I used SevenNet-0 in SevenNet to find which of 17 crystals of space group Immm reaches a mean nearest-neighbour distance of 2.123 Å. The tolerance was 0.020 Å, and each run covered one candidate.

Each candidate's mean atomic mass is already available. I list them below.

```json
[
  {"candidate": "Hf2NbN3", "mean atomic mass (u)": 82.0},
  {"candidate": "ZnNi4O5", "mean atomic mass (u)": 38.0},
  {"candidate": "TiNbV2O8", "mean atomic mass (u)": 30.9},
  {"candidate": "HfTi2C3", "mean atomic mass (u)": 51.7},
  {"candidate": "Ca2CuO3", "mean atomic mass (u)": 31.9},
  {"candidate": "TiTa2C3", "mean atomic mass (u)": 74.3},
  {"candidate": "Y3Al2N5", "mean atomic mass (u)": 39.1},
  {"candidate": "Rb2VAsP", "mean atomic mass (u)": 65.6},
  {"candidate": "ZrGe3O8", "mean atomic mass (u)": 36.4},
  {"candidate": "TaW2N3", "mean atomic mass (u)": 98.4},
  {"candidate": "Sr2MnO3", "mean atomic mass (u)": 46.4},
  {"candidate": "Zr2Ti2CrN5", "mean atomic mass (u)": 40.0},
  {"candidate": "Co2MoB4", "mean atomic mass (u)": 36.7},
  {"candidate": "Ti2NbC3", "mean atomic mass (u)": 37.4},
  {"candidate": "Si3SnO8", "mean atomic mass (u)": 27.6},
  {"candidate": "Y3In2N5", "mean atomic mass (u)": 56.6},
  {"candidate": "KNaBi8I2O12", "mean atomic mass (u)": 90.8}
]
```

Earlier results tell us something about crystals of space group Immm. When the mean atomic mass is higher, the mean nearest-neighbour distance is mostly larger too. I relied on that.

Hf2NbN3 came first. Its mean nearest-neighbour distance is 2.217 Å. The result is above the target. I moved to a crystal with a lower mean atomic mass, TiTa2C3 with 74.3 u. It comes out at 2.211 Å. The value is too high. Next came Rb2VAsP, with a lower mean atomic mass of 65.6 u. That gives 2.751 Å. With Rb2VAsP, the rule of thumb failed. Other factors besides mean atomic mass matter here. To bring the value down, a crystal with a lower mean atomic mass is chosen: Si3SnO8, at 27.6 u. It gives 1.800 Å. A straight line through the last two points suggests a mean atomic mass of about 40.5 u. So I took Zr2Ti2CrN5, at 40.0 u, the closest remaining match. That gives 2.175 Å. The linear estimate from the last two results points to a mean atomic mass near 38.3 u. The closest remaining candidate is ZnNi4O5, with 38.0 u. Its result is 2.116 Å. That matches the target of 2.123 Å. The search ends with this crystal, after six runs.